### Hunting for a particular Debye temperature among crystals of space group C2/m

Among 10 crystals of space group C2/m, is there one whose Debye temperature comes to 254 K, within 10 K? The Debye temperature of each candidate is worked out in turn, using PBEsol in VASP 6.6.1.

The volume per atom of every candidate is known from earlier calculations and is listed here.

```
candidate  volume per atom (Å³)
Sr4TiSnO8                 14.11
In2Si2O7                  12.05
Mg2CdC3N6                 11.55
Li4BrCl3                  17.12
Li6H5F                     7.95
Mg2HgC3N6                 11.79
Mg2ZnC3N6                 10.71
NaCu3S2                   15.89
Na2ZnSnO4                 11.48
Mg3SbAs                   23.52
```

Previous results for crystals of space group C2/m suggest a useful rule: where the volume per atom is larger, the Debye temperature is mostly lower. The search makes use of this.

1. The first candidate is Mg2CdC3N6, with a Debye temperature of 427 K.
2. The last result is too high. Going to a larger volume per atom means NaCu3S2, with 15.89 Å³, and its result is 253 K.

With that result, the search has found its crystal, after two runs.